Finding the strain along [001] under uniaxial stress that gives Ni2Pt2Si3Ge (Pm) a target mean nearest-neighbour distance

For Ni2Pt2Si3Ge (Pm) we ask which strain along [001] under uniaxial stress gives a mean nearest-neighbour distance of 2.3794 Å within 0.0005 Å. The answer comes from a series of PBE calculations carried out in CP2K. The available settings are 0, +1.2, +2.4 and +3.6 %, and no others can be used for a run.

We start at +1.2 % and obtain 2.3769 Å. The current value is too low, and since stretching a crystal usually moves its atoms apart, we choose +2.4 % for the next run. It yields 2.3797 Å. That is within the tolerance, and the search ends here. If we interpolate between the runs, the value of exactly 2.3794 Å falls at about +2.27 %.